A target density among crystals that contain selenium

Which of the 13 crystals that contain selenium has a density of 4.77 g/cm³, within 0.10 g/cm³, is found by calculating candidates in turn with r2SCAN+D3(BJ) in the unnamed plane-wave code. For each candidate, the mean atomic mass is already available:

\begin{tabular}{lr}
\hline
candidate & mean atomic mass (u) \\
\hline
HfSe3 (P2\_1/m) & 103.9 \\
Sb2As2Te3Se3 (C2/m) & 101.3 \\
ZrTiSe3S3 (Pm) & 59.0 \\
Zn2SeS (P-4m2) & 60.4 \\
Sn3Se5S (Cm) & 87.0 \\
Sn4Se7S (P3m1) & 88.3 \\
Li2Se (antifluorite) & 31.0 \\
Hf4TiSe8S2 (P3m1) & 97.2 \\
PtSn2Se2S4 (C2/m) & 79.9 \\
Bi4Te3Se3 (R-3m) & 145.6 \\
ZrSeS (C2/m) & 67.4 \\
HfTiSe4 (C2/m) & 90.4 \\
Al5GaTl6Se9S3 (P31m) & 93.2 \\
\hline
\end{tabular}

Earlier results for crystals that contain selenium show that those with a higher mean atomic mass mostly have a higher density. This guides the choice of the next candidate.

We start with HfTiSe4. The result is 6.36 g/cm³. The last result is too high, so the next candidate has a lower mean atomic mass: ZrTiSe3S3, with 59.0 u. It gives 4.64 g/cm³. From the last two results, a straight line places the target near a mean atomic mass of 61.4 u. Nearest among those left: Zn2SeS (60.4 u). Result: 4.83 g/cm³. With 4.83 g/cm³, Zn2SeS fulfils the condition after three runs.